For Cr3Se4 (single layer), we need the strain along a shortest lattice vector under uniaxial stress at which its film height comes to 8.989 Å within 0.006 Å. We find it with PBEsol runs in Quantum ESPRESSO. Runs can only be done at -1, 0, +1 and +2 %.

The first run, at 0 %, gives 9.028 Å.

This lies above the target. A second run at +1 % sets the direction and gives 8.993 Å.

This lies within the tolerance of the target, so the search ends after two runs.